Which of 12 crystals that contain molybdenum has a formation energy of -0.844 eV/atom, within 0.060 eV/atom? The formation energy is calculated with PBEsol in GPAW 26.7.0, one candidate at a time.

Values of mean nearest-neighbour distance for the candidates, taken from earlier calculations:

```json
[
  {"candidate": "Ti3Al8Mo", "structure": "Amm2", "mean nearest-neighbour distance (Å)": 2.685},
  {"candidate": "WMo", "structure": "Ama2", "mean nearest-neighbour distance (Å)": 2.579},
  {"candidate": "WMoO6", "structure": "Amm2", "mean nearest-neighbour distance (Å)": 1.781},
  {"candidate": "W3MoC4", "structure": "Imm2", "mean nearest-neighbour distance (Å)": 2.185},
  {"candidate": "TiVIrMo", "structure": "F-43m", "mean nearest-neighbour distance (Å)": 2.641},
  {"candidate": "TiMo3N4", "structure": "P-3m1", "mean nearest-neighbour distance (Å)": 2.140},
  {"candidate": "HfTa2Mo3C6", "structure": "Pm", "mean nearest-neighbour distance (Å)": 2.167},
  {"candidate": "IrMo", "structure": "WC type", "mean nearest-neighbour distance (Å)": 2.724},
  {"candidate": "KAgMo2C2", "structure": "P-6m2", "mean nearest-neighbour distance (Å)": 2.295},
  {"candidate": "Ag3Mo", "structure": "Fm-3m", "mean nearest-neighbour distance (Å)": 2.770},
  {"candidate": "TiMoCN", "structure": "R3m", "mean nearest-neighbour distance (Å)": 2.111},
  {"candidate": "Fe3Mo3Sn2", "structure": "Amm2", "mean nearest-neighbour distance (Å)": 2.591}
]
```

For crystals that contain molybdenum, earlier results link a larger mean nearest-neighbour distance mostly to a higher formation energy. The search uses this to choose candidates.

For KAgMo2C2, the first candidate, the formation energy is 0.525 eV/atom. Too high, hence a smaller mean nearest-neighbour distance. WMoO6, at 1.781 Å, gives -2.086 eV/atom. A linear estimate from the last two results places the target near a mean nearest-neighbour distance of 2.025 Å. The closest remaining candidate is TiMoCN, at 2.111 Å, giving -0.845 eV/atom. With the result inside the tolerance of the target, this crystal is the one sought. The search took three runs.